I tried to identify which of 13 crystals that contain molybdenum has a volume per atom matching 13.3 Å³ within 0.4 Å³. For this I ran PET-OMAD-S calculations in UPET 0.3.1, one candidate at a time. For every candidate the mean atomic mass was known beforehand, as shown in the table.

| candidate | mean atomic mass (u) |
|---|---|
| TiNbMo2Si8 (Pm) | 46 |
| CoMo2S4 (C2/m) | 54 |
| TaMo2B6 (P6/mmm) | 49 |
| Na2MoO4 (spinel) | 29 |
| Mo3Sb7 (Im-3m) | 114 |
| Ta2Mo (Fmmm) | 153 |
| ZrTaMo2Si8 (C222) | 57 |
| BaMo3Se3 (P6_3/m) | 95 |
| Al2W5Mo (P-4m2) | 134 |
| MoSiO5 (Amm2) | 29 |
| HfTi2MoN2 (Imm2) | 66 |
| Hf5TiMo2N4 (C2) | 99 |
| WMo6 (C2/m) | 109 |

Since earlier results for crystals that contain molybdenum show that a higher mean atomic mass mostly means a larger volume per atom, I used the mean atomic mass to decide where to look next.

1. The search started with Mo3Sb7, whose volume per atom turned out to be 21.5 Å³.
2. To bring the result down, I went to Na2MoO4, which has a lower mean atomic mass (29 u). Its result was 13.5 Å³.

This crystal matches the target of 13.3 Å³ within the tolerance, which ended my search.